### Selecting from indium vacancies by their defect formation energy

The aim is to find, among 14 indium vacancies, a crystal whose defect formation energy is 2.095 eV within 0.200 eV. We calculate one candidate after another, using PBEsol in VASP. The table below gives the outward shift of the neighbours for each candidate, as obtained in earlier calculations.

| candidate | crystal structure | defect | mean outward shift of neighbours (Å) |
|---|---|---|---|
| AlIn6As6P | Cm | In vacancy (site 5 of 6), cell of 27 atoms | −0.407 |
| TaInO4 | P2/c | In vacancy, cell of 23 atoms | 0.065 |
| In5AgSe8 | P-42m | In vacancy (site 2 of 2), cell of 27 atoms | 0.526 |
| GaIn2Sb3 | P3m1 | In vacancy (site 2 of 2), cell of 23 atoms | −0.467 |
| GaInAs2 | P3m1 | In vacancy (site 3 of 3), cell of 35 atoms | −0.440 |
| In3Sb2As | P3m1 | In vacancy (next to 4 Sb), cell of 23 atoms | −0.484 |
| Ga2InN3 | I-4m2 | In vacancy, cell of 29 atoms | 0.084 |
| In3BiO6 | R3 | In vacancy (site 3 of 3), cell of 29 atoms | 0.252 |
| In7Bi | P-6m2 | In vacancy (site 3 of 3), cell of 23 atoms | −0.033 |
| In3SbAs2 | Cm | In vacancy (site 5 of 6), cell of 23 atoms | −0.238 |
| In5AsP4 | Cm | In vacancy (site 4 of 5), cell of 29 atoms | −0.266 |
| GaIn2As3 | I-4m2 | In vacancy, cell of 29 atoms | −0.427 |
| YIn3N4 | Pm-3m | In vacancy, cell of 31 atoms | 0.188 |
| Sc3In2N5 | C2/m | In vacancy, cell of 29 atoms | 0.119 |

Among indium vacancies, a larger outward shift of the neighbours has mostly gone together with a higher defect formation energy in earlier results. This helps us decide which candidate to try.

For the first candidate, the In vacancy in In3SbAs2, the calculation gives 3.070 eV.

To bring the result down, we choose the In vacancy in AlIn6As6P, whose outward shift of the neighbours is smaller at −0.407 Å. The calculation gives 3.318 eV.

The rule of thumb fails for the In vacancy in AlIn6As6P, whose result lies further from the target. So the outward shift of the neighbours is not all that counts. We continue. To bring the result down, we choose the In vacancy in In3Sb2As, whose outward shift of the neighbours is smaller at −0.484 Å. The calculation gives 2.152 eV.

So this is the crystal in question, and no further candidates need to be checked.